For Cs2CdSeSO6 (R3m), I look for the pressure that brings the volume per atom to 18.039 Å³, with a tolerance of 0.100 Å³. Each run is a CHGNet 0.3.0 calculation in the chgnet package. I can only run the calculation at the following settings: 0, 1.5, 3 and 4.5 GPa.

A run at 0 GPa comes first, and it yields 18.988 Å³.

My result is too high at this point. Since pressure lowers the volume per atom, the next setting should be 1.5 GPa. It gives 18.023 Å³.

This is within the tolerance, so the search ends here.

To hit 18.039 Å³ exactly, interpolation between the runs points to about 1.48 GPa.